Which of 9 crystals of space group Cmm2 has a density of 12.737 g/cm³, within 0.300 g/cm³? The density is calculated with r2SCAN in VASP, one candidate at a time. The following table gives the mean atomic mass of each candidate, known before the search.

| candidate | mean atomic mass (u) |
|---|---|
| MgCdB4H16 | 9 |
| Zr2NbVO8 | 38 |
| Mg3Zn2BeCd2S8 | 43 |
| Hf2NbIrO8 | 64 |
| Nb2WMoSi8 | 58 |
| Zr2TiTa5Si4 | 104 |
| YNbV5Sn6 | 88 |
| NbW2Mo3 | 125 |
| Si5GePb2 | 78 |

The choice of the next candidate follows a trend from earlier results for crystals of space group Cmm2: where the mean atomic mass is higher, the density is mostly higher as well. For Zr2NbVO8, the first candidate, the density is 5.252 g/cm³. Too low. A crystal with a higher mean atomic mass is chosen, Zr2TiTa5Si4 (104 u), and gives 10.351 g/cm³. This is too low, so the next candidate has a higher mean atomic mass: NbW2Mo3, with 125 u. It gives 12.856 g/cm³. The crystal meets the criterion, so no further candidate is needed. Total: three runs.